The aim is to determine the biaxial strain in the (0001) plane at which the strain normal to the plane of ZnCdO2 (P3m1) reaches 1.6 % to within 0.2 %. The question is addressed through calculations with PET-OMat-S in UPET 0.3.1. Runs were possible at -2, -1, +1 and +2 % only, and the discussion below is confined to these settings.

At +1 %, the initial calculation yields a value of −0.9 %. At −1 %, the calculation gives 0.8 %. This setting was selected because the preceding value was too low and because a crystal that is stretched in a plane usually gets thinner across it. A straight line through the last two results reaches the target at about −1.9 %. The nearest available setting is −2 %, which gives 1.7 %. With 1.7 % at −2 %, the target of 1.6 % is met, and the search ends after three runs.

The entries below correspond to the runs just described and are given in the order of execution.

| strain (%) | normal strain (%) |
|---|---|
| 1 | −0.9 |
| −1 | 0.8 |
| −2 | 1.7 |